## Adjusting biaxial strain in the (111) plane to reach a target density for SrTiO3 (cubic perovskite)

The aim here is to find the biaxial strain in the (111) plane for which SrTiO3 (cubic perovskite) has a density of 5.23 g/cm³, to within 0.01 g/cm³. Calculations were carried out with UPET at the PET-OMAD-S level. Runs are available at -0.75, 0, +0.75 and +1.5 % and at no other settings.

We began at 0 %, which yields 5.18 g/cm³.

Because stretching a crystal usually lowers its density, a result that is too low points towards −0.75 %. The calculation at that setting gives 5.23 g/cm³.

This lies within the tolerance, and the search ends here.